# CuI (zinc blende): finding the pressure that gives a target maximum zone-centre phonon frequency without LO shift

The aim is to find the pressure at which the maximum zone-centre phonon frequency without LO shift of CuI (zinc blende) reaches 149 cm⁻¹, within 1 cm⁻¹. Calculations with PBEsol in Quantum ESPRESSO 7.5 are used to answer this. Only the settings 0, 0.5, 1 and 2 GPa were available for the runs.

Starting from 0 GPa, the first result is 146 cm⁻¹. The opening run sat at one end of the available settings, and the value it produced was too low. The remaining candidates all lie on one side, so 1 GPa comes next. Its result is 153 cm⁻¹. A straight line through the last two runs reaches the target at about 0.43 GPa. The nearest available setting is 0.5 GPa, which gives 149 cm⁻¹. That value is close enough to the target of 149 cm⁻¹, and no further runs are needed.